**Finding the strain along [110] under uniaxial stress that gives TaC (rock salt) a chosen density**

For TaC (rock salt), the density should reach 14.367 g/cm³, give or take 0.009 g/cm³. The setting varied is the strain along [110] under uniaxial stress, and each run uses r2SCAN in the unnamed code. Runs are available only at the following settings: -0.8, 0, +0.8 and +1.6 %.

The first calculation is done at 0 % and comes out at 14.428 g/cm³. At this point the value is too high. We know that stretching a crystal usually lowers its density. Following that, the next choice is +0.8 %, and the result is 14.367 g/cm³. That falls within the tolerance, which completes the search in two runs.